We looked for the share of Se replaced by S at which the band gap of PtSe2 (single layer) comes to 1.84 eV, allowing a tolerance of 0.01 eV. Each run used revPBE in PySCF 2.15.1. The geometries used here come from an earlier relaxation with PBE, not with the method that produced the tabulated values. Calculations are available only at the following settings: 33.3, 66.7, 83.3 and 100 %.

Starting from 66.7 %, the first result is 1.66 eV.

The value is below the target. With only one point the direction is not yet known, so we tried 100 % next and got 1.83 eV. That is close enough to the target of 1.84 eV, and the search ends.